Problem: at which share of Hf replaced by Zr does the density of Hf2N2O (Cm) reach 8.89 g/cm³, within 0.30 g/cm³? We answer this with PBEsol calculations in VASP. Calculations are available only at the following settings: 0, 16.7, 50, 83.3 and 100 %.

At 0 %, the first result is 11.46 g/cm³. Our first choice was an extreme setting, and it produced a value that is too high. Only one side of the range is left to search. Running 50 % gives 8.82 g/cm³. Since this result is within the tolerance of the target, no further run is needed. By interpolation, the setting for exactly 8.89 g/cm³ is about 48.7 %.